## Effective electron mass among crystals of space group Pm that contain sulfur

The search looked for an effective electron mass of 0.080 mₑ, within 0.020 mₑ, among 8 crystals of space group Pm that contain sulfur. Each candidate was calculated in turn in VASP 6.6.1 at the PBEsol level. Below, each candidate is listed with its band gap, taken from earlier calculations.

```
candidate	band gap (eV)
Zn2Pb2Te3S	0.3
Cu4BiSb3S8	0.5
GeSnS2	0.4
Lu3YS3O3	2.1
Al4SeS3	1.7
Ag2SeC2SN2	1.9
MgCd7Te2Se2S4	0.3
MgZn2HgS4	1.2
```

For crystals of space group Pm that contain sulfur, earlier results indicated that the effective electron mass was mostly larger where the band gap was larger. This rule guided the search.

Al4SeS3 was calculated first. Its effective electron mass was 0.940 mₑ.

To bring the value down, MgCd7Te2Se2S4 was calculated next, its band gap being 0.3 eV and thus smaller. The result was 0.091 mₑ.

This crystal matched the target of 0.080 mₑ, and the search was ended after two runs.